At which biaxial strain in the (001) plane does the density of Ti3MoSi3Ge (Pm) come to 5.50 g/cm³, to within 0.02 g/cm³? Calculations with PET-MAD-S 1.6 in UPET are used to answer this. Calculations are available only at the following settings: -1.5, 0, +1.5 and +3 %.

The first run, at +3 %, gives 5.38 g/cm³. So far the result is too low. It is known that stretching a crystal usually lowers its density. The search therefore moves to +1.5 %, which yields 5.47 g/cm³. Since the value approached the target without reaching it, the next setting, -1.5 %, lies further in the same direction. The result is 5.65 g/cm³. Since the target falls between the values obtained at -1.5 % and +1.5 %, an intermediate setting, 0 %, is tried next. The result is 5.56 g/cm³. The search ends without a setting that satisfies the tolerance. The results for 0 % and +1.5 %, which are adjacent among the available settings, bracket the target of 5.50 g/cm³, yet both fall outside the tolerance. The nearest result is 5.47 g/cm³, at +1.5 %. A straight line between the two points meets the target at approximately +1.0 %.